Calculations in GPAW with r2SCAN give the effective hole mass of one candidate at a time. The search covers 10 crystals of space group P2_1/m. The target is 2.4 mₑ, within 0.1 mₑ. We start from earlier calculations. They give the following minimum direct gap for the candidates.

```
candidate,minimum direct gap (eV)
SiGe,0.870
Ag3PbP7,0.913
Y2O3,3.345
TaVO5,2.055
Si5Sn,0.494
Ag3SiP7,0.683
PbSO3,3.710
CdSnO2,1.266
Si2SnN4,2.878
Ag3SnP7,0.874
```

For crystals of space group P2_1/m, earlier results help. When the minimum direct gap is larger, the effective hole mass is mostly larger as well. The choice follows this trend.

The first candidate is Y2O3. Its effective hole mass comes out at 1.2 mₑ. That is too low. So a crystal with a larger minimum direct gap comes next: PbSO3, whose minimum direct gap is 3.710 eV. It gives 2.4 mₑ. That is close enough to 2.4 mₑ. The search ends after two runs.